Sr2SnPbO6 (C2/m): the biaxial strain in the (001) plane that gives the wanted band gap

The aim is a band gap of 1.684 eV for Sr2SnPbO6 (C2/m), within 0.020 eV. The biaxial strain in the (001) plane required is searched for with HSE06@PBE in GPAW 26.7.0. The crystal structures had been relaxed beforehand with PBE. No settings other than 0, +1.5, +3 and +4.5 % were considered in the runs.

At +3 %, the first run yields 1.542 eV. Too low a value is obtained, so a second run is made at 0 % to establish the direction. The result is 1.839 eV.

A linear estimate from the last two runs places the target at about +1.6 %, so the nearest available setting, +1.5 %, is used. It gives 1.695 eV. With this, the tolerance is satisfied. In total, three runs were made.